# A search among phosphorus-doped crystals that contain nitrogen for a prescribed substitution energy

Calculations with SevenNet-0 in SevenNet 0.13.0 are used to identify which of 13 phosphorus-doped crystals that contain nitrogen has a substitution energy of 3.505 eV, within 0.100 eV. The candidates are treated one at a time.

The following table lists the distance to the site's neighbours of the candidates, taken from earlier calculations.

```
candidate  crystal structure                                                              defect  mean distance to neighbours (Å)
ZrHf3C3N                 R3m                                           P-doped, cell of 32 atoms                            2.462
TiTaCN                   R3m                                           P-doped, cell of 28 atoms                            2.379
Ca6Pb2SeN              Fm-3m                                           P-doped, cell of 40 atoms                            2.749
Zr3CN2                  C2/m                                           P-doped, cell of 24 atoms                            2.474
ZrNbCN                P4/mmm  P-doped, +3.6% biaxial strain in the (001) plane, cell of 32 atoms                            2.495
HfN                rock salt                                           P-doped, cell of 32 atoms                            2.413
ZrHfN2                 P-6m2                                           P-doped, cell of 36 atoms                            2.451
GaAlN2                   R3m                                           P-doped, cell of 28 atoms                            2.270
TaNO                  P2_1/c                                           P-doped, cell of 24 atoms                            2.414
Hf2CN                   R-3m                                           P-doped, cell of 28 atoms                            2.466
Hf4CN3                  R-3m                                           P-doped, cell of 32 atoms                            2.446
TaNb2N3                P-6m2                                           P-doped, cell of 24 atoms                            2.409
Th2SeN2               I4/mmm                                           P-doped, cell of 25 atoms                            3.770
```

Earlier results for phosphorus-doped crystals that contain nitrogen show that those with a larger distance to the site's neighbours mostly have a lower substitution energy. This guides the choice of candidates. The first candidate is P-doped Hf4CN3, whose substitution energy comes out as 2.683 eV. Since the value is too low, a candidate with a smaller distance to the site's neighbours follows, namely P-doped GaAlN2 with 2.270 Å. The calculation gives 3.468 eV. The result matches the target of 3.505 eV, so this is the crystal that was looked for.